Sought here is a crystal among 11 crystals of space group P2 with an effective electron mass of 2.3 mₑ, within 0.1 mₑ. Values come from PBE in GPAW, one candidate at a time. From earlier calculations, each candidate has a known band gap:

| candidate | band gap (eV) |
|---|---|
| SiSnCO6 | 2.5 |
| MgCdMo2O8 | 2.4 |
| MgCdW2O8 | 3.1 |
| Si2GeSn3O12 | 2.0 |
| YTaNbAlO8 | 3.4 |
| SiGe2SnO8 | 1.8 |
| HfSiGe2O8 | 2.7 |
| ZrHf2SiO8 | 3.6 |
| CdHgTeS | 0.4 |
| MgZnTe2O8 | 1.0 |
| TiSiS4 | 1.0 |

For crystals of space group P2, a larger band gap has mostly gone with a larger effective electron mass in earlier results. The choice is guided by that. Starting with SiSnCO6 gives 0.7 mₑ. Since the result falls short of the target, YTaNbAlO8 follows, with a larger band gap of 3.4 eV, and yields 3.9 mₑ. Drawing a straight line through the last two points suggests a band gap of roughly 3.0 eV, so MgCdW2O8 (3.1 eV) is next. It gives 2.2 mₑ. That matches the target of 2.3 mₑ, so this is the crystal the search was looking for. Total: three runs.